**The pressure needed for a target density in WSnO5 (I4mm)**

Goal: find the pressure that brings the density of WSnO5 (I4mm) to 5.06 g/cm³, give or take 0.01 g/cm³. Method: PBE, code: GPAW. The setup allows runs at 0, 1.5, 3 and 6 GPa and at nothing in between.

A first calculation at 0 GPa yields 4.79 g/cm³. The current result is too low. It helps to recall that pressure raises the density. Following that, we moved to 1.5 GPa, with a result of 4.86 g/cm³. A linear estimate from the last two runs points to about 5.8 GPa. We run at the closest available setting, 6 GPa, and get 5.06 g/cm³. This is close enough to the target of 5.06 g/cm³, and the search stops after three runs.